I want to know at which thickness of a film with (10-10) faces the minimum direct gap of HgTe (wurtzite) reaches 1.212 eV, within 0.040 eV. I answer this with r2SCAN+D4 calculations in VASP 6.6.1. The geometries come from an earlier relaxation with PBEsol. The available runs cover 4, 8, 12 and 16 Å and nothing in between.

The run at 8 Å comes out at 0.926 eV. The value is too low. With a single run I cannot tell the direction, so I make a second run at 16 Å, which gives 0.435 eV.

Wrong direction. At 4 Å, on the other side, the result is 1.204 eV. This lies close enough to the target of 1.212 eV, and I stopped after three runs.

The table below gives every run, in the order in which I ran them.

| thickness (Å) | minimum direct gap (eV) |
|---|---|
| 8 | 0.926 |
| 16 | 0.435 |
| 4 | 1.204 |